Here the target is an ionisation energy of 2.47 eV, within 0.10 eV. There are 10 films that contain scandium to choose from. We work through them one at a time with RPBE in SIESTA 5.4.2. The calculations used structures already relaxed with a different method, PBEsol.

Below is the band gap for each candidate. These values come from earlier calculations.

```
candidate	crystal structure	film	band gap (eV)
ScGaInN3(11-20)	P3m1	9.5 Å	0.2
YScN2(010)	C2/m	5.0 Å	0.2
NaScO2(11-20)	R-3m	9.4 Å	3.4
ScN(110)	rock salt	9.5 Å	0.4
MgScGaO4(11-20)	R3m	4.9 Å	3.3
YSc2N3(110)	I4/mmm	4.6 Å	0.4
ScPO4(110)	I4_1/amd	4.7 Å	4.1
ScInN2(010)	Pna2_1	10.6 Å	1.8
Sc2AlN3(010)	C2/c	9.3 Å	0.8
YSc2InN4(100)	I-4m2	4.6 Å	1.1
```

For films that contain scandium, earlier results link band gap and ionisation energy. Where the band gap is larger, the ionisation energy is mostly higher too. That steers the search. We begin with YSc2InN4(100). It gives 3.14 eV. The result is above the target. We move to YSc2N3(110), with a smaller band gap of 0.4 eV. Its result is 2.46 eV. So this crystal is the one sought. We stop here.